**Finding a crystal with a chosen volume per atom among crystals that contain scandium**

Which of these 13 crystals that contain scandium has a volume per atom of 10.469 Å³, to within 0.800 Å³? To find out, we calculate the volume per atom for one candidate at a time, using PBE in VASP.

To guide the search, we can use the mean atomic mass, which is known for all candidates. Here it is:

| candidate | structure | mean atomic mass (u) |
|---|---|---|
| ScGa2InO6 | P-3m1 | 39.52 |
| ScHO2 | Pnma | 19.49 |
| ScSb | P6_3/mmc | 83.36 |
| Sc6AlBiN8 | Pmm2 | 38.61 |
| ScBiSb2Te3Se3 | Pm | 111.72 |
| ScHfN2 | P4/nmm | 62.87 |
| ScTaFe4 | P-3m1 | 74.88 |
| Sc2GeSe2S2 | Imm2 | 54.94 |
| ScAlGa2N4 | P-42m | 33.43 |
| Sc2InN3 | Immm | 41.13 |
| ScInSiGeO7 | C2 | 33.86 |
| ScZn2Au | Heusler | 93.17 |
| Sc2Zr2GaIn | P-6m2 | 76.15 |

Among crystals that contain scandium, a higher mean atomic mass mostly goes together with a larger volume per atom, as earlier results show. This gives us a useful hint for choosing the next candidate.

To begin, we calculate Sc2Zr2GaIn and obtain a volume per atom of 21.696 Å³.

Since the value exceeds the target, the next candidate should have a lower mean atomic mass. The calculation for ScInSiGeO7, whose mean atomic mass is 33.86 u, gives 12.643 Å³.

A linear estimate from the last two results suggests a mean atomic mass of about 23.70 u. Among the crystals still left, ScHO2 is nearest, at 19.49 u. Its result is 10.113 Å³.

That is within the tolerance, which means we have found the crystal we wanted.